Finding the pressure that gives BaTiO3 (R3m) a target lattice parameter a

For BaTiO3 (R3m), I want the pressure that puts the lattice parameter a at 5.5713 Å, within 0.0040 Å. The runs use PBEsol in VASP. I can give results for 0, 2.5, 5 and 7.5 GPa only, since these are the settings at which runs are possible.

The first run, at 0 GPa, gives 5.6351 Å. Because pressure usually shortens the lattice parameters and the current value is too high, the next setting to try is 5 GPa. It gives 5.5739 Å. With this, the search is done. The result is within the tolerance, and it took two runs.